The aim is to find the biaxial strain in the (001) plane at which Na3ClO (Pm-3m) has a minimum direct gap of 2.38 eV, within 0.01 eV. The minimum direct gap is calculated with PBE in Quantum ESPRESSO 7.5. All calculations start from structures relaxed earlier with LDA. For this search, runs are limited to -2, -1, 0, +1 and +2 %.

Starting point: 0 %, with a result of 2.34 eV. This is below the target. One run does not show which direction raises the value, so a second run is made at -2 %. It gives 2.42 eV. Fitting a straight line to the last two results puts the target near -1.0 %. The run is made at -1 %, the nearest available setting, and gives 2.38 eV. That lies within the tolerance, so no further run is needed. Total: three runs.